Which of 13 crystals that contain zinc has a minimum direct gap of 2.86 eV, within 0.10 eV? The minimum direct gap is calculated with r2SCAN+D4 in the unnamed plane-wave code, one candidate at a time. The table below lists the candidates together with their volume per atom, as obtained in earlier calculations.

| candidate | structure | volume per atom (Å³) |
|---|---|---|
| Mg2Zn3Te5 | R3m | 30.2 |
| SrZnO2 | Pnma | 13.6 |
| Zn2GaAgSe4 | I-42m | 23.5 |
| Mg2Zn3SeS4 | I-4m2 | 21.2 |
| MgZnO2 | P4/mmm | 9.4 |
| ZnO2 | Pa-3 | 9.6 |
| MgZnCd2S4 | Pm | 22.9 |
| ZnS | P6_3mc | 19.4 |
| Ca2ZnO3 | P-3m1 | 12.2 |
| ZnSe | P6_3mc | 22.5 |
| Zn2GaPN4 | I-4 | 10.5 |
| Zn3In2S6 | P3m1 | 21.3 |
| Zn2GaIn3O8 | R-3m | 12.0 |

The choice is guided by earlier results for crystals that contain zinc, in which the minimum direct gap is mostly smaller where the volume per atom is larger.

The first candidate is Mg2Zn3Te5, and its minimum direct gap comes out as 1.97 eV.

Since the result is too low, a smaller volume per atom is required. The candidate Zn2GaAgSe4 (23.5 Å³) gives 1.32 eV.

For Zn2GaAgSe4, the rule of thumb fails, as the result departs from the target. Other factors besides the volume per atom must play a part, and the search proceeds. As the value lies below the target, SrZnO2 is selected, having a smaller volume per atom of 13.6 Å³. It gives 2.81 eV.

The crystal looked for is thus identified, its result matching the target of 2.86 eV.